The aim was to find, among 13 crystals of space group Pm that contain palladium, a crystal with a Young's modulus of 211 GPa within 2 GPa. Calculations used MACE-MPA-0 in MACE, one candidate after another. The candidates and their volume per atom, taken from earlier calculations, are given below.

```
candidate      volume per atom (Å³)
Co3Ni3Pd2                    12.222
NiPd4Pt3Si8                  14.628
Co2PdPtSi2Ge2                14.089
CoNi5Pd2Si8                  12.681
Pd2PtRuGe4                   16.205
CoPd6PtSi8                   14.389
PdPt3Si3Ge                   15.464
CoPd3Si2Ge2                  14.698
PdPt3SiGe3                   16.294
PdPtIr2Si2Ge2                15.484
CoPd3SiGe3                   15.161
Pd3PtSi2Ge2                  15.661
Ni2PdRuGe4                   14.867
```

Among crystals of space group Pm that contain palladium, a larger volume per atom mostly goes with a lower Young's modulus, according to earlier results. This trend guided the search. The first calculation, for CoPd3Si2Ge2, gives 145 GPa. The value is too low. The next candidate, Co3Ni3Pd2, has a smaller volume per atom of 12.222 Å³ and gives 210 GPa. This is the crystal that was sought.